The aim was to find the share of Ru replaced by Ir for which the density of states near the Fermi level of Ru (hcp) equals 0.805 states/eV per atom within 0.008 states/eV per atom. All runs used r2SCAN in the unnamed plane-wave code. Calculations are available only at the following settings: 0, 25, 50, 75 and 100 %.

The search started at 100 % with a result of 1.170 states/eV per atom. The first run used the extreme setting and returned a value that was too high. This left settings on a single side of it, of which 50 % was tried next. The result was 0.924 states/eV per atom. A linear estimate from the last two results places the target near 26 %. At the closest available setting, 25 %, we obtain 0.808 states/eV per atom. This lies within the tolerance of the target value, and the search therefore stops here.